This section locates, by PBEsol calculations in SIESTA, the biaxial strain in the (001) plane for which the effective electron mass of BPO4 (I-4) equals 1.06 mₑ within 0.01 mₑ. Calculations are available only at -1.6, -0.8, 0, +0.8 and +1.6 %.

At 0 %, the first calculation yields 1.12 mₑ. This is above the target, and a single run does not show which way to move, so a second run is made at +0.8 %. It gives 1.18 mₑ.

Drawing a straight line through the last two results gives about −0.80 % for the target. At −0.8 %, the nearest setting available, the result is 1.06 mₑ. The result meets the target of 1.06 mₑ within the tolerance, ending the search after three runs.